Using LDA in the unnamed plane-wave code, the lattice parameter a is calculated for candidates from 10 crystals with the rock-salt structure in turn until one lies within 0.0700 Å of 6.4051 Å.

For each candidate, the mean atomic mass is available in advance:

\begin{tabular}{lr}
\hline
candidate & mean atomic mass (u) \\
\hline
VO & 33.47 \\
HfC & 95.25 \\
WN & 98.92 \\
MnTe & 91.27 \\
PbTe & 167.40 \\
HfN & 96.25 \\
MnS & 43.50 \\
MnSe & 66.95 \\
VB & 30.88 \\
PbS & 119.63 \\
\hline
\end{tabular}

Among crystals with the rock-salt structure, a higher mean atomic mass has mostly gone with a larger lattice parameter a in earlier results. The choice of candidates follows this trend. The first candidate is PbS, with a lattice parameter a of 5.8444 Å. Below target. Next is PbTe, chosen for its higher mean atomic mass (167.40 u), with the result 6.3803 Å. The value falls inside the tolerance. This is the crystal the search was for.